Finding the strain along [110] under uniaxial stress that gives ErZn (CsCl type) the wanted density

This search looks for the strain along [110] under uniaxial stress that brings the density of ErZn (CsCl type) to 8.70 g/cm³, within 0.01 g/cm³, using PET-OMat-S in UPET. Runs are possible only at -2, -1, 0, +1 and +2 %.

The first run, at 0 %, gives 8.74 g/cm³. Next run: +2 %, chosen because the value is too high and stretching a crystal usually lowers its density. It gives 8.65 g/cm³. Following a straight line through the last two runs, about +0.9 % should hit the target. At +1 %, the nearest setting available, the result is 8.70 g/cm³. This is within the tolerance, so the search ends.